Electron affinity among films that contain selenium

The aim is to find, among 13 films that contain selenium, one with an electron affinity of 4.438 eV within 0.070 eV. Candidates are calculated one after the other with r2SCAN in VASP.

Earlier calculations give the band gap for every candidate, as shown in the following table.

| candidate | crystal structure | film | band gap (eV) |
|---|---|---|---|
| Cd3SeS2(110) | Cmc2_1 | 18.8 Å | 1.8 |
| Cd2HgSeS2(010) | Cm | 8.3 Å | 1.6 |
| InAgSe2(110) | I-42d | 13.1 Å | 1.2 |
| CdPbTeSe(11-20) | R3m | 8.5 Å | 1.3 |
| RbBSe3(001) | P2_1/c | 5.9 Å | 1.9 |
| ZnBeCdSe3(11-20) | P3m1 | 7.9 Å | 2.4 |
| HfSiSe(100) | P4/nmm | 7.2 Å | 0.2 |
| ZnHgSeS(11-20) | R3m | 6.0 Å | 1.7 |
| CdCu2GeSe4(100) | I-42m | 8.6 Å | 0.8 |
| GeSnSe2(110) | Cmc2_1 | 12.5 Å | 1.3 |
| MnSeO3(100) | Pnma | 6.0 Å | 2.1 |
| HgSe(110) | zinc blende | 10.9 Å | 0.5 |
| Ca3SeS2(11-20) | P-6m2 | 6.0 Å | 2.2 |

Earlier results for films that contain selenium show that those with a larger band gap mostly have a smaller electron affinity. This trend guides the choice of candidates.

A first calculation for RbBSe3(001) gives 2.976 eV. This lies below the target. With its smaller band gap of 0.5 eV, HgSe(110) is calculated next and gives 4.953 eV. A straight line through the last two results puts the target at a band gap of about 0.9 eV. Of the remaining candidates, CdCu2GeSe4(100) comes nearest (0.8 eV) and gives 4.839 eV. Joining the last two results by a straight line gives about 1.9 eV as the band gap for the target. Cd3SeS2(110), with 1.8 eV, is nearest among those left and gives 4.449 eV. This crystal satisfies the tolerance and is the one looked for, and the search concludes after four runs.